Finding a target transverse speed of sound among crystals of space group R32 that contain oxygen

The task is to find, among 14 crystals of space group R32 that contain oxygen, a crystal with a transverse speed of sound of 2.92 km/s, give or take 0.07 km/s. Calculations with SevenNet-l3i5, carried out in SevenNet 0.13.0, are made for one candidate after another.

The table below lists, for each candidate, the mean nearest-neighbour distance obtained in earlier calculations.

```
candidate   mean nearest-neighbour distance (Å)
CdPbO3                                     2.23
ZnSnO3                                     2.06
MgSnO3                                     2.07
Sc4Se3O3                                   2.31
YAlO3                                      2.03
Sc4S3O3                                    2.27
KBe2BCl2O3                                 1.79
NaLiTa2O6                                  2.04
CdSnO3                                     2.14
LiTa2AgO6                                  2.05
ScAlO3                                     1.97
ScGaO3                                     2.01
La3AlO6                                    2.15
HgPbO3                                     2.24
```

Among crystals of space group R32 that contain oxygen, a larger mean nearest-neighbour distance has mostly gone together with a lower transverse speed of sound in earlier results, and the search uses this to decide which candidate to try.

Taking ZnSnO3 first, we obtain 2.74 km/s.

That result is too low, so a crystal with a smaller mean nearest-neighbour distance comes next: YAlO3, whose mean nearest-neighbour distance is 2.03 Å. It gives 3.90 km/s.

Being above the target, the result points toward a larger mean nearest-neighbour distance, so we calculate LiTa2AgO6 (2.05 Å) and find 2.96 km/s.

With that, the search is over, since this crystal matches the target within the tolerance after three runs.